### Finding a target minimum direct gap among crystals that contain antimony

The question was which of 9 crystals that contain antimony comes to a minimum direct gap of 4.216 eV, within 0.200 eV. I calculated the minimum direct gap one candidate at a time with r2SCAN in the unnamed code. Before these calculations, the structures were relaxed with PBE. The mean atomic mass was known beforehand for all candidates, and I have listed it in the table below.

| candidate | structure | mean atomic mass (u) |
|---|---|---|
| TaSn2SbO6 | I4/m | 63.61 |
| Al2Ga2SbAs3 | R3m | 67.49 |
| Al2Ga3SbAs4 | Imm2 | 68.46 |
| AuSbO2 | R-3m | 87.68 |
| Y2TaSbO8 | Cm | 50.71 |
| GaAlSb2 | R3m | 85.06 |
| AlIn2Sb3 | P3m1 | 103.65 |
| Y2Ni2BiSb | R3m | 104.32 |
| Li7SbO6 | R3 | 19.02 |

Among crystals that contain antimony, a higher mean atomic mass has mostly gone with a smaller minimum direct gap in earlier results, which helped decide which candidate to try.

For AuSbO2, the first one I calculated, the result was 1.823 eV. Since the result was below the target, I moved to Y2TaSbO8, with a lower mean atomic mass of 50.71 u, and got 4.215 eV. That matches 4.216 eV, so this crystal is the one the search was after.